At which biaxial strain in the (110) plane does ScHfFe4 (F-43m) attain an in-plane stress of -3.18 GPa, within a tolerance of 0.70 GPa? Calculations with PET-OMat-S in UPET are used to answer this. Calculations are available only at the following settings: -3, -1.5, +1.5 and +3 %.

At +3 %, the starting point, the calculation returns 7.07 GPa. With the value too high, the relation that more stretching needs more tensile stress determines the side on which to continue. The run at -1.5 % returns -3.38 GPa. As this lies within the tolerance, the search terminates here.